## Ca2SiO4 (I4/mmm): finding the biaxial strain in the (100) plane that gives a chosen mean nearest-neighbour distance

The question is which biaxial strain in the (100) plane gives Ca2SiO4 (I4/mmm) a mean nearest-neighbour distance of 1.9578 Å, to within 0.0020 Å. I answered it with r2SCAN+D4 calculations in the unnamed plane-wave code. Runs are only available at -1, 0, +1 and +2 %.

A first run at 0 % gives 1.9359 Å. Since stretching a crystal usually moves its atoms apart and the value so far is too low, +2 % is the next setting to try. It gives 1.9588 Å. Close enough to 1.9578 Å, so that ends the search after two runs. For exactly 1.9578 Å, interpolation gives about +1.91 %.